At which pressure does the mean nearest-neighbour distance of InSb (P4/mmm) come to 2.9849 Å, within 0.0010 Å? This is answered with PBEsol in SIESTA 5.4.2. Runs are available only at 0, 0.5, 1 and 1.5 GPa.

The search starts at 0 GPa. This gives 3.0115 Å. So far the value is too high. It is known that pressure usually brings the atoms closer together. The search therefore moves to 1 GPa, which gives 2.9939 Å.

A straight line through the last two runs reaches the target at about 1.51 GPa. The nearest setting available is 1.5 GPa. It gives 2.9855 Å. With this, the target is reached. Three runs were needed in total.